Among 9 crystals of space group I2_12_12_1, a crystal with a transverse speed of sound of 2.542 km/s, within 0.100 km/s, was sought. Candidates were calculated one after another using PET-OMat-S in UPET 0.3.1.

For each candidate, mean nearest-neighbour distance was available from earlier calculations and is shown here.

| candidate | mean nearest-neighbour distance (Å) |
|---|---|
| SiGePbC | 2.1812 |
| MgSnBiP | 2.6618 |
| GaBP2 | 2.1019 |
| MgSnSbP | 2.6478 |
| Al3AgAsPTe2 | 2.5314 |
| MgCdTeSe | 2.6907 |
| AlCuTeS | 2.4028 |
| SiC | 1.8094 |
| ZnGeSbP | 2.4749 |

Candidates were picked using a trend seen in earlier results for crystals of space group I2_12_12_1, where those with a larger mean nearest-neighbour distance mostly showed a lower transverse speed of sound. The first candidate was MgSnSbP, with a transverse speed of sound of 2.233 km/s. The result was below the target, so the next candidate had a smaller mean nearest-neighbour distance. This was Al3AgAsPTe2 (2.5314 Å), which gave 1.815 km/s. Contrary to the rule of thumb, Al3AgAsPTe2 moved the result away from the target. This showed that mean nearest-neighbour distance alone did not decide the outcome, and the search went on. Being too low, the value called for a crystal with a smaller mean nearest-neighbour distance. AlCuTeS, at 2.4028 Å, was chosen and gave 2.471 km/s. This crystal was accepted as the one sought, which ended the search.